Finding a target density of states near the Fermi level among crystals that contain iridium

Among 12 crystals that contain iridium, we look for one that reaches a density of states near the Fermi level of 0.21 states/eV per atom, within 0.04 states/eV per atom, calculating each candidate with r2SCAN in VASP. PBEsol provides the relaxed crystal structures that these calculations start from. Each candidate comes with a known mean atomic mass, as listed below:

| candidate | structure | mean atomic mass (u) |
|---|---|---|
| Al4Ni3Cu2Ir | P3m1 | 60.3 |
| MnAl2Pt4Ir | R-3m | 135.2 |
| Al3Cu2Ir | P4/mmm | 66.7 |
| CuIr | NiAs type | 127.9 |
| CoNiIrSi6 | P3m1 | 53.2 |
| Al6PtIr2 | Pmmm | 82.4 |
| TiPd2IrSi4 | Pm | 70.7 |
| Ti2CuIr | P4/mmm | 87.9 |
| Co2NiPt4Ir | P4/mmm | 143.6 |
| Co5IrW2 | Amm2 | 106.8 |
| Dy2NiIr | Heusler | 144.0 |
| IrSn | P6/mmm | 155.5 |

Earlier results for crystals that contain iridium show that those with a higher mean atomic mass mostly have a higher density of states near the Fermi level, and this guides the choice of the next candidate. A first calculation for Ti2CuIr yields 0.78 states/eV per atom. A lower mean atomic mass should bring the value down, so we try Al3Cu2Ir (66.7 u) and find 0.32 states/eV per atom. A straight line through the last two results puts the target at a mean atomic mass of about 61.6 u. Among the crystals left, Al4Ni3Cu2Ir comes nearest with 60.3 u, and it gives 0.49 states/eV per atom. Against the rule of thumb, Al4Ni3Cu2Ir takes us further from the target. The mean atomic mass does not decide the outcome alone. Since the value is too high, we choose CoNiIrSi6, with a lower mean atomic mass of 53.2 u. The calculation gives 0.21 states/eV per atom. So the search ends here, with the crystal it looks for.